The aim is to find the biaxial strain in the (001) plane at which LaLuAl2O6 (I-42m) has a mean nearest-neighbour distance of 2.0046 Å, to within 0.0006 Å. Calculations were performed with SevenNet-l3i5 using SevenNet. Results exist for the settings -2, -1, 0, +1 and +2 % only. Intermediate settings were not computed.

Starting at 0 %, the value obtained is 2.0024 Å.

As stretching a crystal usually moves its atoms apart, and the value obtained so far was too low, the search continued with +1 %. The result was 2.0035 Å.

On a straight line through the last two results, the target lies at approximately +2.0 %. At +2 %, the closest available setting, the value is 2.0049 Å.

This value lies within the tolerance of the target, and the search stops after three runs.